Using r2SCAN in VASP, we calculate the volume per atom of 12 crystals of three elements one by one until a value of 21.403 Å³, within 0.800 Å³, is found.

As a guide, the known values of the mean atomic mass are listed below for each candidate.

| candidate | structure | mean atomic mass (u) |
|---|---|---|
| AlTlSb2 | P-4m2 | 118.7 |
| In7Sb3P4 | R3m | 92.4 |
| CaSnO3 | Amm2 | 41.4 |
| BaRh2Ge2 | I4/mmm | 97.7 |
| CrReO4 | P-43m | 50.4 |
| Na6HgSn2 | C2/m | 64.0 |
| TiVN2 | P4/mmm | 31.7 |
| TiIrSi4 | Amm2 | 58.7 |
| InBAs2 | Cm | 68.9 |
| Ti2CN | Pmm2 | 30.4 |
| CoNi4Si10 | I4/m | 38.3 |
| B3Sb2N5 | R3m | 34.6 |

Earlier results for crystals of three elements show a tendency for the volume per atom to be larger when the mean atomic mass is higher. This is used to guide the selection.

Starting with TiVN2, we obtain a volume per atom of 9.093 Å³. Because this is too low, the search moves to InBAs2, a crystal with a higher mean atomic mass of 68.9 u. Its result is 20.732 Å³. With this result, the crystal sought has been found, after two runs in total.